Which of the crystals of the Cu3Au type that contain aluminium has the wanted density

One candidate at a time, PET-OMat-S calculations in UPET give the density of 12 crystals of the Cu3Au type that contain aluminium, until one reaches 3.010 g/cm³ within 0.200 g/cm³.

Below, the mean atomic mass is listed for each candidate. These values are already known.

```
candidate  mean atomic mass (u)
CeAl3                        55
LuAl3                        64
AlPd3                        87
Al3Co                        35
TiAl3                        32
AlCo3                        51
Sc3Al                        40
YAl3                         42
Al3Au                        69
ZrAl3                        43
Zr3Al                        75
ScAl3                        31
```

Within crystals of the Cu3Au type that contain aluminium, earlier results link a higher mean atomic mass to a higher density in most cases. This points the search to the next candidate. For AlPd3, calculated first, the result is 9.669 g/cm³. Since the value exceeds the target, ScAl3 follows, with a lower mean atomic mass of 31 u. It yields 3.022 g/cm³. With a value this close to the target of 3.010 g/cm³, this crystal is the answer, found after two runs.